**Crystals of space group P2/m: selection by band gap**

The 12 crystals of space group P2/m considered here are calculated one at a time with PW91 in GPAW, until one gives a band gap of 2.12 eV within 0.20 eV. The geometries were taken from an earlier relaxation with PBEsol. The following table gives the known mean atomic mass of every candidate.

```
candidate  mean atomic mass (u)
WMo                      139.90
NaMgHCl2                  23.84
TiTa3O8                   59.89
NaMgHBr2                  41.62
ZnAu7                    180.52
HfGeSn2O8                 51.38
Li4ScNbN4                 22.16
TiV3O8                    27.39
TiTaV2O8                  38.22
HfTi2SiO8                 35.86
HfSiSn2O8                 47.67
NaLi2F3                   15.64
```

Among crystals of space group P2/m, a higher mean atomic mass has mostly gone with a smaller band gap in earlier results, and the choice is guided by this.

The search begins with TiTa3O8, which gives 0.00 eV. The result falls short of the target. The next candidate is therefore NaLi2F3, whose mean atomic mass is lower at 15.64 u, and it yields 7.63 eV. Drawing a straight line through the two latest results gives a mean atomic mass of roughly 47.60 u. HfSiSn2O8, with 47.67 u, is nearest among those remaining and returns 2.16 eV. As the value meets the target of 2.12 eV within the tolerance, the search ends with this crystal.